### Which of the point defects in crystals that contain carbon has the wanted substitution energy

Which of 15 point defects in crystals that contain carbon has a substitution energy of -3.764 eV, within 0.200 eV? The substitution energy is calculated for one candidate at a time, with LDA in CP2K 2026.2. We already have the change in volume per atom of each candidate from earlier calculations. They are listed below.

```
candidate   crystal structure                                                            defect  change in volume (%)
SiC                    P6_3mc                                         B-doped, cell of 32 atoms                   1.4
Si7Ge6C                    R3                                        Al-doped, cell of 28 atoms                   0.7
Si4SnC5                  P3m1                                        Ge-doped, cell of 40 atoms                  -1.7
GeSiC2                  P-4m2                                        In-doped, cell of 32 atoms                   2.2
Si4GeC                   P3m1                                        Sb-doped, cell of 24 atoms                   2.7
SnC7                    P-43m                                        Al-doped, cell of 32 atoms                  -3.0
Si3Ge2C                  P3m1                                        Sb-doped, cell of 24 atoms                   2.5
SiSn2C                  P-4m2                                        Bi-doped, cell of 32 atoms                   1.3
Si5Ge3C2                  R3m                                         B-doped, cell of 30 atoms                   0.8
Si3Ge2SnC2               Pmm2  P-doped, +3% biaxial strain in the (001) plane, cell of 32 atoms                  -0.3
SiPbC2                   P3m1                                        Ge-doped, cell of 48 atoms                   0.5
TiCrC2                   R-3m                                        Mo-doped, cell of 28 atoms                   2.0
Si2GeSnC2                P3m1                                         N-doped, cell of 24 atoms                   1.1
Sc2C                CdI2 type                                         B-doped, cell of 27 atoms                   1.4
Si4Ge3C                   R3m                                        Co-doped, cell of 32 atoms                  -2.0
```

The rule for point defects in crystals that contain carbon is simple. A larger change in volume per atom mostly comes with a higher substitution energy. So change in volume per atom guides the search.

First candidate: B-doped Si5Ge3C2. Result: -1.468 eV. This is too high, so we need a smaller change in volume per atom. Ge-doped Si4SnC5 has -1.7 %. Its result is -1.925 eV. Too high. Next is Al-doped SnC7, whose change in volume per atom is smaller (-3.0 %). The result is -3.690 eV. This crystal matches the target. The search ends.